**The volume per atom at which Tc (fcc) attains a prescribed pressure**

At which volume per atom does Tc (fcc) reach a pressure of 0.3 GPa, within 1.0 GPa? This is answered with r2SCAN calculations in VASP. Only the settings 14.022, 14.331, 14.52 and 14.83 Å³ are available for calculation.

The search starts at 14.83 Å³, which gives -13.9 GPa. The last result was too low. The relevant physical fact is that a smaller volume means a higher pressure. Accordingly, 14.52 Å³ was chosen next. This run gave -4.8 GPa.

From a straight line through the last two results, the target lies at about 14.35 Å³. The next run is at 14.331 Å³ and gives 0.3 GPa. At 14.331 Å³, the result of 0.3 GPa meets the target. This required three runs.